**A crystal with the chosen formation energy among crystals that contain indium**

Of 11 crystals that contain indium, I want the one whose formation energy is −0.32 eV/atom, within 0.04 eV/atom. Calculations with PBEsol in VASP 6.6.1 are done for one candidate at a time.

The following table shows the volume per atom of the candidates, as obtained in earlier calculations.

```
candidate      structure  volume per atom (Å³)
In3Pb               Cmmm                 26.81
Sc5In2N7            Immm                 11.60
GaIn2Cu3O6         P-3m1                 12.77
Al3Ga2InN6            P1                 11.52
Al3InP4            P-4m2                 21.59
AlGa2InSbAs3          Pm                 25.47
Al2In4Sb3As3        Pmm2                 29.44
Al3InAs2P2          P3m1                 22.84
YInPd2           Heusler                 18.73
AlGaIn2AsP3         Amm2                 23.33
Al5Ga2InAs6P2         Pm                 22.79
```

Earlier results for crystals that contain indium show that those with a larger volume per atom mostly have a higher formation energy. This guides the choice of the next candidate.

1. I start with Sc5In2N7, which gives −1.41 eV/atom.
2. Below target. The next choice is In3Pb, with a larger volume per atom of 26.81 Å³, giving 0.00 eV/atom.
3. A straight line through the last two results puts the target at a volume per atom of about 23.36 Å³. Of those left, AlGaIn2AsP3 comes nearest (23.33 Å³). It gives −0.30 eV/atom.

So this is the crystal that fits the target of −0.32 eV/atom. The search ends after three runs.